## The band gap of Sn3Se4S2 (single layer) as a function of share of Se replaced by O

The search concerns Sn3Se4S2 (single layer) and asks which share of Se replaced by O brings its band gap to 1.70 eV, within 0.06 eV. The answer is obtained from PBEsol calculations in GPAW. Calculations are available only at 0, 25, 50, 75 and 100 %.

Initially, a run is made at 50 %. It returns 1.59 eV. Since the result falls short of the target and the direction of the dependence is not yet known, a further run follows at 0 %. The result there is 0.98 eV. Since the previous step took the result further from the target, a setting on the other side is tried next. At 100 %, the result is 2.80 eV. With the target enclosed by the runs at 50 % and 100 %, the next calculation is placed between them, at 75 %. It yields 1.73 eV. The value is thus close enough to the target of 1.70 eV, and the search concludes. Interpolated between the calculated points, exactly 1.70 eV would be attained at about 69.6 %.